We seek the biaxial strain in the (0001) plane at which AlInO3 (R32) has a volume per atom of 10.86 Å³, within 0.01 Å³. The calculations use revPBE+D3(BJ) in CP2K 2026.2. The search is limited to the settings -0.5, 0, +0.5 and +1 %.

A run at 0 % comes first. It returns 10.72 Å³. The value so far is too low. We know that stretching a crystal usually gives it more volume. The next setting is therefore +0.5 %. It gives 10.79 Å³.

A straight line through the last two runs reaches the target at about +1.00 %. The nearest available setting is +1 %. It gives 10.86 Å³. This is within tolerance. The answer is +1 %, where the value is 10.86 Å³. The search used three runs.

The next table gives each run from this solution in sequence.

```
strain (%)  volume per atom (Å³)
0                          10.72
0.5                        10.79
1                          10.86
```